The aim is to find the thickness of a film with (110) faces at which TiRu (CsCl type) has a work function of 4.084 eV, within 0.009 eV. Method: PBE in SIESTA. The search is limited to 6.5, 8.7, 10.9 and 13.1 Å, as runs at other settings are not possible.

At 13.1 Å the result is 4.054 eV.

Starting at the extreme setting left a value that is too low. Every remaining setting lies on one side. The next run uses 10.9 Å and gives 4.084 eV.

The result lies within the tolerance, so no further run is needed.